Goal: pick, from 12 crystals that contain sulfur, a crystal with a minimum direct gap of 3.60 eV within 0.10 eV. The minimum direct gap comes from HSE06 runs in the unnamed code, one candidate at a time. The crystal structures come from an earlier relaxation with PBEsol. Each candidate's mean atomic mass is already known and appears below.

| candidate | structure | mean atomic mass (u) |
|---|---|---|
| Ag2SeC2SN2 | Pm | 47 |
| Zn2CdHgS4 | P3m1 | 72 |
| KLaHf2S6 | P4/mmm | 73 |
| OsAsS | P2_1/c | 99 |
| Cd5TeSeS3 | R3m | 86 |
| CeSO | half-Heusler | 63 |
| ZrS2 | P4_2/nmc | 52 |
| PdPt3TeS3 | Pm | 114 |
| Sn2SeS | R-3m | 87 |
| LiScS2 | R-3m | 29 |
| Pb4SeS3 | R-3m | 125 |
| Zn5Se2S3 | R3m | 58 |

Earlier results for crystals that contain sulfur show that a higher mean atomic mass mostly goes with a smaller minimum direct gap. This guides the choice of the next candidate.

The first candidate is Pb4SeS3, with a minimum direct gap of 0.69 eV.

That is too low, so the next candidate has a lower mean atomic mass: ZrS2, at 52 u. It gives 1.68 eV.

To raise the value, we pick a crystal with a lower mean atomic mass, LiScS2 at 29 u. It gives 3.64 eV.

This crystal satisfies the target of 3.60 eV within the tolerance, and the search closes after three runs.